The target is an in-plane stress of -4.1 GPa ± 0.4 GPa for CoPdSbAs (Pmm2). The biaxial strain in the (001) plane is varied, and each setting is evaluated with r2SCAN in VASP. Of all conceivable settings, runs are possible only at -2.4, -1.2, +1.2 and +2.4 %.

The first setting tested was +2.4 %, giving 3.8 GPa. It is known that more stretching needs more tensile stress. Because the current value is too high, +1.2 % was chosen next, and it yielded 2.0 GPa. From a straight line through the last two points, the target is expected at approximately -2.9 %, so the nearest available setting, -2.4 %, was used next, giving -4.2 GPa. With this result inside the tolerance, the search was concluded after three runs.